# Finding the pressure at which Sr2TaBiO6 (Pmm2) reaches a chosen mean nearest-neighbour distance

Using the unnamed code with PBEsol, several runs were made to find the pressure at which Sr2TaBiO6 (Pmm2) has a mean nearest-neighbour distance of 2.079 Å, allowing a difference of 0.001 Å. Only a fixed set of settings is available for the runs, namely 0, 2, 4 and 6 GPa.

At 4 GPa, the first calculation gives 2.074 Å. At this stage the value is too low. Since pressure usually brings the atoms closer together, the search moved to 2 GPa, and the calculation there gave 2.079 Å. Since this lies within the tolerance, no further runs are needed.